# Selection by longitudinal speed of sound among crystals that contain zinc

The 13 crystals that contain zinc are searched for a longitudinal speed of sound of 7.6 km/s, within 0.2 km/s, by calculating one candidate at a time with MACE-MPA-0 in MACE.

For each candidate, the mean nearest-neighbour distance from earlier calculations is as follows.

```
candidate	structure	mean nearest-neighbour distance (Å)
Mg5ZnAl3GaO12	Cm	1.95
ZnSiN2	R3m	1.79
Zn2SiSnO6	R-3	1.95
ZnSnO2	C2/m	2.13
Li4ZnGaAg2	R3m	2.71
TiZnO3	C2/m	1.87
Zn3CuO4	Amm2	1.99
Zn6Cd6Te2SeS9	P31m	2.45
Zn2AlGa3O8	R-3m	1.97
MgZn2Hg2S5	Imm2	2.42
Zn2Hg2SeS3	R3m	2.43
Zn2CdCu2O5	R3m	2.01
Ba2ZnHgO4	P2	2.16
```

In earlier results for crystals that contain zinc, the longitudinal speed of sound is mostly lower where the mean nearest-neighbour distance is larger. Candidates are chosen accordingly.

Ba2ZnHgO4 comes first and gives 3.7 km/s. To bring the value up, ZnSiN2 with a smaller mean nearest-neighbour distance (1.79 Å) is calculated next: 7.7 km/s. The result is within the tolerance, and this crystal is the one sought.